**Screening crystals that contain bismuth for a target volume per atom**

Goal: find a crystal among 11 crystals that contain bismuth with a volume per atom of 28.0 Å³ ± 0.6 Å³. Each candidate gets its own PET-OMat-S run in UPET. The mean atomic mass is already known for each candidate:

```
candidate                  mean atomic mass (u)
YBi2O4F (P4/mmm)                             74
BiFeO3 (cubic perovskite)                    63
InBiTe2 (R-3m)                              145
In2Bi (P6/mmm)                              146
MgGeBiP (R3m)                                84
Na2BiSbTeS3 (Cm)                             75
Ag3Bi2AsS6 (P-3m1)                           84
Al2BiAs (P3m1)                               84
SnBi (rock salt)                            164
Mg6BiAs3 (R-3m)                              58
CeMgBiSb (P4/nmm)                           124
```

For crystals that contain bismuth, previous results show the volume per atom is mostly larger where the mean atomic mass is higher. We use this to pick the next candidate.

The first run is for SnBi: 32.1 Å³.

That's too high, so next is a crystal with a lower mean atomic mass: InBiTe2, at 145 u. It gives 35.0 Å³.

With InBiTe2, the result moved off target despite its mean atomic mass. The search goes on. A value above the target calls for a lower mean atomic mass. The choice is CeMgBiSb, whose mean atomic mass is 124 u, and its result is 28.3 Å³.

That is the one. Finished after three runs.